It is asked at which strain along [111] under uniaxial stress the c-axis phonon-limited resistivity at 300 K of Ba (bcc) reaches 30.11 μΩ cm, within 0.07 μΩ cm. The question is answered by calculations with PBEsol in the unnamed code. The settings open to calculation are restricted to -2.4, -1.2, +1.2 and +2.4 %.

A first calculation is made at +2.4 %, giving 29.93 μΩ cm. The first run was made at the outermost setting available, and the value it gave lies below the target. Only settings on one side therefore remain, and the next run is made at -1.2 %, which gives 30.65 μΩ cm. From a straight line through the two most recent results, the target is expected at about +1.5 %. At +1.2 %, the closest setting available, 30.13 μΩ cm is obtained. With this result the target of 30.11 μΩ cm is reached within the tolerance, and the search is ended.